Searching crystals that contain magnesium for a wanted formation energy

Which of 10 crystals that contain magnesium has a formation energy of −0.2388 eV/atom, within 0.0500 eV/atom? The formation energy is calculated with HSE06 in VASP 6.6.1, one candidate at a time. Before starting, look at the volume per atom of the candidates, which earlier calculations provide:

```
candidate    structure  volume per atom (Å³)
MgGeN2           I-42d                 11.66
Mg2ZnAs2          P3m1                 20.06
MgGeSb2          I-42d                 31.30
MgHgS2            P3m1                 24.34
MgBe3Ge4P8          C2                 18.47
MgGeAsP     I2_12_12_1                 23.22
MgCuAgSiS4         I-4                 20.25
MgGeSbAs           P-4                 27.72
MgVSe2            C2/m                 19.67
MgAlGaO4          Imma                  9.90
```

In earlier results for crystals that contain magnesium, crystals with a larger volume per atom mostly show a higher formation energy. That is the rule used here to select candidates.

First, MgCuAgSiS4 is calculated, giving −0.7871 eV/atom. Since the result is too low, we pick a crystal with a larger volume per atom, namely MgHgS2 (24.34 Å³), and get −0.8729 eV/atom. Moving to MgHgS2 took the value away from the target. Since volume per atom does not tell the whole story, the search continues. With the value below the target, MgGeSb2 is chosen for its larger volume per atom of 31.30 Å³. It yields −0.1332 eV/atom. Since the result is too high, we pick a crystal with a smaller volume per atom, namely MgGeSbAs (27.72 Å³), and get −0.2275 eV/atom. The search among the candidates therefore ends with this crystal, whose result lies within the tolerance.